I am searching for the pressure that brings the mean nearest-neighbour distance of W2MoS9 (Cmmm) to 2.3170 Å, within 0.0010 Å. Each run is an r2SCAN calculation in the unnamed code. I can only run the calculations at 0, 1, 2, 3 and 4 GPa.

The first run, at 4 GPa, gives 2.3031 Å.

Result is too low. From physics, pressure usually brings the atoms closer together. Next I ran 2 GPa, and it gave 2.3168 Å. That matches 2.3170 Å within tolerance. Done.